Calculations with PET-OMAD-S+D3(BJ) in UPET determine at which biaxial strain in the (0001) plane the density of YCuO2 (R-3m) reaches 5.076 g/cm³ within 0.008 g/cm³. The accessible settings are limited to 0, +0.8, +1.6 and +2.4 %.

Starting at 0 %, the result is 5.191 g/cm³.

+1.6 % is chosen next because the value is too high and stretching a crystal usually lowers its density. It gives 5.079 g/cm³.

This is within tolerance of the target, and the search ends.